The task is to find the thickness of a film with (11-20) faces at which ZrTiN2 (P-6m2) has a density of states near the Fermi level of 0.54 states/eV per atom, to within 0.01 states/eV per atom. The calculations use PBEsol in Quantum ESPRESSO 7.5. The calculations can be set up for the following settings and no others: 4.6, 6.1, 7.6 and 9.1 Å.

The first run, at 6.1 Å, gives 0.59 states/eV per atom. Too high, but a single point does not tell the direction. The second run, at 9.1 Å, gives 0.54 states/eV per atom. The deviation from the target of 0.54 states/eV per atom is within the tolerance, so no further runs are needed.